We look for a crystal among 11 crystals that contain palladium with a transverse speed of sound of 1.742 km/s, to within 0.040 km/s. Each candidate is calculated separately, using MACE-MPA-0 in MACE 0.3.16. Earlier calculations give the volume per atom of each candidate, listed in the table below.

```
candidate	structure	volume per atom (Å³)
NiPdIr2Si3Ge	Pm	14.39
MnCoPdPt	Pmmm	14.13
AgAu3Pd4	C2/m	16.62
Fe3Co4Pd5	Pmmm	13.37
PdPt	P4/mmm	15.44
Zn2PdPtO4	R-3m	12.06
Pd5Pt3Si4	P3m1	15.38
AlPd3	Cu3Au type	15.05
NiAu2PdSn4	P-3m1	21.28
Fe4NiPd2Pt	C2/m	13.44
NiPd2PtSi4	P4mm	13.67
```

Among crystals that contain palladium, a larger volume per atom has mostly gone with a lower transverse speed of sound in earlier results, and the search uses this to choose the next candidate.

We start with MnCoPdPt, which gives 2.570 km/s. The target lies below this result, so the search continues with NiAu2PdSn4, which has a larger volume per atom of 21.28 Å³. It yields 1.651 km/s. Since the value is too low, we pick AgAu3Pd4, whose volume per atom is smaller at 16.62 Å³. The calculation gives 1.736 km/s. This is the crystal the search was looking for.